At what biaxial strain in the (0001) plane would the maximum atomic spin moment of Mn2TeSe (P-6m2) reach 3.874 μB, within 0.006 μB? Calculations with PBE in GPAW 26.7.0 were used to find out. Only a fixed set of settings was available for the simulations: -2.4, -1.2, 0, +1.2 and +2.4 %.

At -2.4 %, the starting point, the result was 3.824 μB.

An extreme setting opened the search and produced a value below the target. The next step therefore went the only way left, to -1.2 %, where the result was 3.858 μB.

That step went the right way but not far enough, so the next run was at +1.2 %, further on. It gave 3.911 μB.

Fitting a straight line to the last two runs gave an estimate of about -0.5 %. The closest available setting was 0 %, and it yielded 3.888 μB.

In the end the target of 3.874 μB was bracketed but not met. The results for the neighbouring settings -1.2 % and 0 % both fell outside the tolerance, with 0 % nearer at 3.888 μB. Joining them with a straight line gave an estimate of about -0.6 % for the point where the target would be reached.